Target: mean nearest-neighbour distance of TiPtSiGe (Pmc2_1) equal to 2.5017 Å ± 0.0001 Å, varying the biaxial strain in the (001) plane. Method: r2SCAN, run in VASP. Runs can be performed at 0, +1.5, +3 and +4.5 %, and at no other setting.

Starting at +3 %, the result is 2.5044 Å. It is known that stretching a crystal usually moves its atoms apart. With the present value too high, the next run uses 0 % and gives 2.5014 Å. Since the target is bracketed by the runs at 0 % and +3 %, an intermediate setting, +1.5 %, is tried next. It gives 2.5017 Å. The result lies within the tolerance, so the search ends here.